Finding the pressure that gives NiSi (Pnma) the wanted lattice parameter b

Problem: at which pressure does the lattice parameter b of NiSi (Pnma) reach 3.3297 Å, to within 0.0010 Å? We answer this with PBEsol calculations in Quantum ESPRESSO. Keep in mind that calculations are available only at 0, 2.5, 5 and 10 GPa, so the answer has to be one of these settings.

A first run at 0 GPa gives 3.3506 Å.

So far the result is too high. Recall that pressure usually shortens the lattice parameters. Following that, we try 5 GPa next and obtain 3.3396 Å.

A linear estimate from the last two points puts the target near 9.5 GPa. We take the closest setting, 10 GPa, and obtain 3.3296 Å.

That is close enough to the target of 3.3297 Å, and the search ends after three runs.